Pressure needed to reach a target density in InNi2 (P6_3/mmc)

Using PBE in GPAW 26.7.0, we determine at which pressure the density of InNi2 (P6_3/mmc) comes to 9.37 g/cm³, within 0.02 g/cm³. The runs were limited to 0, 2, 4 and 6 GPa, and any answer has to be chosen from among these settings.

The search starts at 2 GPa, and the value there is 9.26 g/cm³. Because pressure raises the density, a result that is too low tells us which side to search on. The next run uses 4 GPa and gives 9.38 g/cm³. That result is close enough to the target of 9.37 g/cm³, and no further runs are needed. For reference, interpolating between the runs gives about 3.83 GPa as the setting for exactly 9.37 g/cm³.